For Cu5W (P6_322) I wanted the pressure at which the volume per atom reaches 11.77 Å³, within 0.04 Å³. I searched for it with PET-MAD-S 1.6 calculations in UPET 0.3.1. Runs can be done at 0, 3, 6, 9 and 12 GPa and at no other setting.

The first run, at 6 GPa, gave 11.94 Å³.

The current value is too high. Pressure lowers the volume per atom, so I chose 12 GPa as the next setting. It gave 11.61 Å³.

The last two runs put the target at about 9.1 GPa on a straight line. At 9 GPa, the nearest available setting, I got 11.77 Å³.

Since this lies within the tolerance, no further runs were needed. The search took three runs in total.